Aim: find among 12 crystals that contain copper one whose mean nearest-neighbour distance is 1.93 Å, within 0.02 Å. Candidates are run one by one with PET-OMat-S in UPET. The mean atomic mass of every candidate is already known and is listed below.

| candidate | structure | mean atomic mass (u) |
|---|---|---|
| Cu7Ag2Au3 | P-4m2 | 104.29 |
| AlNiCu | Pmmm | 49.74 |
| Cu3SnO | P-4m2 | 65.07 |
| AlCu2Ag | F-43m | 65.49 |
| ScZnCu | Cmcm | 57.96 |
| AlCu2Mo3 | P4/mmm | 73.65 |
| Al4CuRh | I422 | 45.73 |
| Mg2CdCu3P4 | P-42m | 47.56 |
| Al2GaIn3Cu6O12 | P-31m | 43.39 |
| Zr3HfCu2 | P2/m | 96.54 |
| Cu3Pt7 | C2 | 155.62 |
| Al2NiCu5 | Pn-3m | 53.80 |

As a guide: in earlier results for crystals that contain copper, a higher mean atomic mass usually came with a larger mean nearest-neighbour distance. We begin with Cu7Ag2Au3. Its mean nearest-neighbour distance is calculated as 2.68 Å. Above target, hence a candidate with a lower mean atomic mass: Al4CuRh, with 45.73 u, giving 2.57 Å. That is too high, so a crystal with a lower mean atomic mass is next: Al2GaIn3Cu6O12, whose mean atomic mass is 43.39 u. It gives 1.92 Å. This crystal meets the target of 1.93 Å, so no further candidates need checking.